This search seeks the biaxial strain in the (001) plane for which LaCN2Cl (P2_1/m) has an effective electron mass of 3.27 mₑ, with a tolerance of 0.20 mₑ. Each run is a vdW-DF calculation performed in SIESTA. Prior to these calculations, all structures were relaxed with PBEsol. Within this study, a crystal can be evaluated at -3.6, -2.4, -1.2 and 0 % only.

At 0 %, the initial calculation yields 3.74 mₑ.

The first run lay at the limit of the available settings, and its value is too high. Of the settings left, -1.2 % is taken next. The result is 2.65 mₑ. The adjacent settings -1.2 % and 0 % enclose the target of 3.27 mₑ between their results, and no further setting lies between them. Neither result is within the tolerance. The closest result is that of 0 %, 3.74 mₑ, and a straight line between the two reaches the target near -0.5 %.